Tuning the biaxial strain in the (010) plane to reach a chosen minimum direct gap in TiO2 (Pbcn)

Take TiO2 (Pbcn). We change its biaxial strain in the (010) plane until the minimum direct gap is 2.622 eV, within 0.007 eV. The calculations are PBEsol, done in VASP. Nothing between the listed points is computed. The available settings are -1, -0.5, 0, +0.5 and +1 %.

We start at +1 %. The result is 2.549 eV. At the extreme setting used first, the computed value is too low. The remaining settings lie on a single side, and +0.5 % is taken next. It gives 2.624 eV. That is close enough to the target. The search took two runs. Interpolating between the runs, exactly 2.622 eV would come at about +0.513 %.